**Finding the biaxial strain in the (001) plane that sets the volume per atom of BaSrMo2O6 (P4/mmm)**

Here the biaxial strain in the (001) plane is varied until the volume per atom of BaSrMo2O6 (P4/mmm) lies within 0.03 Å³ of 12.24 Å³. Every run uses PBEsol and the program VASP. Runs are available at -3.6, -2.4, -1.2 and 0 % only, so the answer must be sought among these settings.

Starting at 0 %, the result is 12.68 Å³. It is known that stretching a crystal usually gives it more volume. With the present result too high, that points us towards -1.2 %, and the calculation there gives 12.45 Å³. The straight line through the last pair of points crosses the target at about -2.3 %, so the next run is at -2.4 %, the nearest setting. It yields 12.23 Å³. So -2.4 % is the answer, since it gives 12.23 Å³. This took three runs.

All of the calculations discussed so far are summarised below, in the order in which they were made.

```
strain (%)	volume per atom (Å³)
0	12.68
-1.2	12.45
-2.4	12.23
```